### Finding the biaxial strain in its plane that gives GaInS2 (single layer) a chosen maximum zone-centre phonon frequency without LO shift

The question here is at which biaxial strain in its plane the maximum zone-centre phonon frequency without LO shift of GaInS2 (single layer) reaches 337.22 cm⁻¹, to within 0.70 cm⁻¹. We answer it with PBEsol calculations in GPAW. We can run calculations at -1, -0.5, 0, +0.5 and +1 % and at no other settings.

We start at 0 %, which gives 333.82 cm⁻¹. That is too low, and a single run does not show which way to go, so a second run is made at -1 %. It gives 341.02 cm⁻¹. Drawing a straight line through the last two results puts the target at roughly -0.47 %. We therefore run at -0.5 %, the closest setting available, and get 337.43 cm⁻¹. The result lies within the tolerance, which ends the search after three runs.